## Finding the biaxial strain in the (10-10) plane that gives LuYAl2O6 (P-3m1) a chosen in-plane stress

I tried to determine the biaxial strain in the (10-10) plane at which LuYAl2O6 (P-3m1) reaches an in-plane stress of 2.482 GPa, allowing a deviation of 0.500 GPa. All runs were done with MACE-MPA-0 in MACE 0.3.16. Only -2, -1, +1 and +2 % could be used as settings in my runs.

My first run, at -2 %, gave -5.387 GPa. Because more stretching needs more tensile stress, and my value was too low, I tried +1 % next and obtained 2.568 GPa. Since this lies within the tolerance, I took it as the final result and stopped.